Which of 16 films with (100) faces has an ionisation energy of 6.43 eV, within 0.10 eV? The ionisation energy is calculated with PBE+D3(BJ) in VASP, one candidate at a time. All crystal structures had been relaxed with PBEsol before these calculations.

For every candidate, the band gap is already available from previous calculations and is listed below.

| candidate | crystal structure | film | band gap (eV) |
|---|---|---|---|
| MgZnGe3O8(100) | – | 10 Å, Zn at the surface | 3.135 |
| Be2Cd3TeS4(100) | I-4m2 | 3.9 Å | 1.314 |
| AlIn2As3(100) | Imm2 | 4.2 Å | 1.644 |
| Rb2S3(100) | Cmc2_1 | 14.7 Å | 1.424 |
| Cd3Te2Se(100) | I-4m2 | 9.0 Å | 1.335 |
| MgGe3SnO8(100) | – | 10 Å, Sn at the surface | 3.391 |
| Bi2SO2(100) | I4/mmm | 3.8 Å | 1.702 |
| BaZnAsF(100) | P4/nmm | 6.3 Å | 0.647 |
| BaIF(100) | P4/nmm | 4.6 Å | 4.103 |
| ZnCd2SeS2(100) | Imm2 | 8.1 Å | 1.812 |
| ZnHg2Te2Se(100) | Imm2 | 4.4 Å | 1.253 |
| Ga2InN3(100) | Cmc2_1 | 5.0 Å | 1.157 |
| BeO(100) | P4_2/mnm | 11.5 Å | 5.839 |
| SiO2(100) | P4_32_12 | 5.0 Å | 5.776 |
| Li3SbO4(100) | I4/mmm | 10.4 Å | 1.778 |
| Al4N3F3(100) | C2 | 16.2 Å | 1.677 |

Earlier results for films with (100) faces show that those with a larger band gap mostly have a higher ionisation energy. This guides the choice of candidates. First run: MgGe3SnO8(100), giving 6.06 eV. Since that is too low, BaIF(100), with a larger band gap of 4.103 eV, is next. Result: 6.39 eV. It meets the target 6.43 eV, and the search ends with this crystal.